The question is which of 12 crystals of space group Cm has a minimum direct gap of 5.37 eV, within 0.10 eV. The minimum direct gap is calculated for one candidate at a time with r2SCAN in VASP 6.6.1. The table below lists the formation energy of each candidate, as obtained in earlier calculations.

<table>
<tr><th>candidate</th><th>formation energy (eV/atom)</th></tr>
<tr><td>Zr2Ti2SeS7</td><td>-1.61</td></tr>
<tr><td>ZrHf2Pb3O9</td><td>-2.83</td></tr>
<tr><td>AlGa4InSb6</td><td>-0.22</td></tr>
<tr><td>WSnO5</td><td>-1.96</td></tr>
<tr><td>AlIn4Sb5</td><td>-0.24</td></tr>
<tr><td>Y2HfSiO7</td><td>-3.67</td></tr>
<tr><td>Cd5SnSeS5</td><td>-0.68</td></tr>
<tr><td>Mg5Te3Se2</td><td>-1.21</td></tr>
<tr><td>Cd2HgSeS2</td><td>-0.58</td></tr>
<tr><td>In4Te5S</td><td>-0.48</td></tr>
<tr><td>ZrTi2GeO8</td><td>-3.04</td></tr>
<tr><td>Nb2O5</td><td>-2.89</td></tr>
</table>

Earlier results for crystals of space group Cm show that those with a higher formation energy mostly have a smaller minimum direct gap. This guides the choice of candidates. The search starts with Zr2Ti2SeS7, for which the calculation gives 0.26 eV. Since the value falls short of the target, the next candidate should have a lower formation energy. The calculation for Y2HfSiO7, whose formation energy is -3.67 eV/atom, gives 5.33 eV. The result matches the target of 5.37 eV within the tolerance, so this crystal is the one sought, found after two runs.